How the biaxial strain in the (001) plane is chosen to give C (diamond) a wanted density

At which biaxial strain in the (001) plane does the density of C (diamond) come to 3.65 g/cm³, within 0.01 g/cm³? This is found out here by a series of calculations with GFN1-xTB, carried out in tblite. It should be kept in mind that runs are possible at -2.4, -1.2, 0, +1.2 and +2.4 % and at no other settings.

The first run is made at 0 %, and a value of 3.58 g/cm³ is obtained.

So far the result is too low. It is known that stretching a crystal usually lowers its density. Accordingly, −1.2 % is tried next, and 3.65 g/cm³ is obtained.

The target is therefore met within the tolerance, and the search ends here after two runs.